Which biaxial strain in the (111) plane gives Nb3Sn (Cu3Au type) a mean nearest-neighbour distance of 2.969 Å, to within 0.002 Å? PBE runs in VASP 6.6.1 settle this. Only the settings -1.5, -1, -0.5 and 0 % are available for runs.

The search starts at 0 %, which gives 2.985 Å. So far the value is too high, and stretching a crystal usually moves its atoms apart. Hence the next run uses -0.5 %. Result: 2.970 Å. The result is close enough to 2.969 Å, and the search is complete after two runs.